Locating the biaxial strain in the (001) plane that yields a desired net spin moment per atom for Fe2Co2N (P4/mmm)

For Fe2Co2N (P4/mmm), we vary the biaxial strain in the (001) plane until the net spin moment per atom matches 1.51 μB to within 0.01 μB, calculated with PBE in Quantum ESPRESSO 7.5. Only the settings -3.6, -2.4, -1.2 and 0 % are admissible for the calculations.

The search begins at 0 %, with a result of 1.60 μB. The opening run at the edge of the range produced a value that is too high. With one side excluded, the search continues at -2.4 %, which yields 1.56 μB.

The last step went in the right direction but not far enough, so -3.6 % is next. It gives 1.52 μB. This value falls inside the tolerance, which concludes the search.

All runs described above are listed below in the order performed.

```
strain (%)  net moment per atom (μB)
0                               1.60
-2.4                            1.56
-3.6                            1.52
```